Which of 10 crystals of three elements has a linear thermal expansion coefficient at 300 K of 4 ×10⁻⁶/K, within 1 ×10⁻⁶/K? This is found by calculations with PBEsol in Quantum ESPRESSO 7.5, one candidate at a time. The shear modulus of each candidate is known from earlier calculations. The values are listed below.

```
candidate     structure  shear modulus (GPa)
B3AsN2            I-4m2                  224
ScInCu2         Heusler                   52
Na2IBr           P4/mmm                   10
BaCu2Se2         I4/mmm                   25
TiPtSi     half-Heusler                   74
Sc3InN            Pm-3m                   90
Ti3AlN4           Pm-3m                  196
Hf2TiN3          I4/mmm                  172
Sr3PbO            Pm-3m                   38
Y4Se3S            Pm-3m                   37
```

The choice is guided by earlier results for crystals of three elements. In these, a higher shear modulus mostly went with a smaller linear thermal expansion coefficient at 300 K. A first calculation is made for Hf2TiN3. It gives 6 ×10⁻⁶/K. The result is too high. A higher shear modulus is therefore sought. Ti3AlN4 is chosen (196 GPa), and it gives 7 ×10⁻⁶/K. Against the rule of thumb, Ti3AlN4 led away from the target. Clearly, the shear modulus does not decide everything. Further candidates are tried. The next candidate, B3AsN2, has a higher shear modulus, namely 224 GPa, since the last result was too high. Its value is 3 ×10⁻⁶/K. This crystal meets the requirement. The search is finished after three runs.